We seek the share of S replaced by Se at which the formation energy of Zn2CdHgS4 (Pm) reaches -0.5786 eV/atom within 0.0060 eV/atom, using calculations with MACE-MPA-0+D3(BJ) in MACE. The accessible settings are limited to 0, 25, 50, 75 and 100 %.

A first run at 50 % gives -0.5615 eV/atom. This exceeds the target, and a single point does not show which way to move. A run at 100 % gives -0.5093 eV/atom. From a straight line through the last two results, the target lies at about 34 %. We run at 25 %, the nearest setting available, and obtain -0.5773 eV/atom. This lies within tolerance, so the search stops after three runs.